Biaxial strain in the (001) plane as a control parameter for the strain normal to the plane of ZnCoNiSn (P4mm)

The biaxial strain in the (001) plane at which the strain normal to the plane of ZnCoNiSn (P4mm) reaches 3.460 %, within 0.300 %, was determined from PBE calculations performed with SIESTA 5.4.2. No runs are possible at settings other than -2.4, -1.2, +1.2 and +2.4 %.

At +2.4 %, a value of -2.264 % was obtained. The value obtained so far was too low. Since a crystal that is stretched in a plane usually gets thinner across it, the search moved to -1.2 %, which gave 1.505 %. Linear estimation from the last two runs gives approximately -3.1 %. The calculation was therefore performed at -2.4 %, the nearest setting available, and gave 3.376 %. The deviation from the target of 3.460 % is smaller than the tolerance, and the search was stopped at this point.